**Finding the wanted effective hole mass among crystals that contain tin**

The question is which of 9 crystals that contain tin has an effective hole mass of 0.65 mₑ, within 0.06 mₑ. I calculate the effective hole mass with PBEsol in VASP, one candidate at a time.

The band gap of each candidate is known from earlier calculations and appears in the table below.

\begin{tabular}{lrr}
\hline
candidate & structure & band gap (eV) \\
\hline
TiSnC2 & P-4m2 & 0.6 \\
Si3SnC4 & Cm & 1.9 \\
Hf3SnO8 & Immm & 2.7 \\
SnSiO4 & P6\_3 & 3.0 \\
Mg2SiSnN4 & Ama2 & 0.8 \\
HfSn3O8 & I-42m & 1.8 \\
HfGe2SnO8 & Cmm2 & 1.8 \\
Sn3O4 & P4\_2/mbc & 1.3 \\
BaSn2PbO6 & Pm & 1.0 \\
\hline
\end{tabular}

I let earlier results for crystals that contain tin guide the choice. In those, the effective hole mass is mostly larger where the band gap is larger. I start with Sn3O4, which gives 1.02 mₑ. Since the result lies above the target, I pick BaSn2PbO6, whose band gap is smaller at 1.0 eV. It gives 1.24 mₑ. Against the rule of thumb, BaSn2PbO6 takes me further from the target. Clearly more than the band gap matters. Since the result lies above the target, I pick TiSnC2, whose band gap is smaller at 0.6 eV. It gives 0.62 mₑ. That is within the tolerance, so this is the crystal the search was for.